Here we look for the shear strain between [001] and [110] at which the mean nearest-neighbour distance of TaC (zinc blende) equals 2.082 Å, within 0.001 Å, based on PBE calculations in GPAW. Runs are available only at the following settings: 0, +2.25, +4.5 and +6.75 %.

At +6.75 %, the starting point, the result is 2.077 Å. The search started at one end of the range of settings. That first value was too low, so the search has to head the other way. Trying +2.25 % gives 2.088 Å.

The last two runs, joined by a straight line, give an estimate of about +4.7 %. The next run therefore goes to +4.5 %, the nearest available setting, giving 2.082 Å. The result lies within the tolerance, and the search is finished.

All runs from this section are collected below, in the order in which they were made.

```json
[
  {"strain (%)": 6.75, "mean nearest-neighbour distance (Å)": 2.077},
  {"strain (%)": 2.25, "mean nearest-neighbour distance (Å)": 2.088},
  {"strain (%)": 4.5, "mean nearest-neighbour distance (Å)": 2.082}
]
```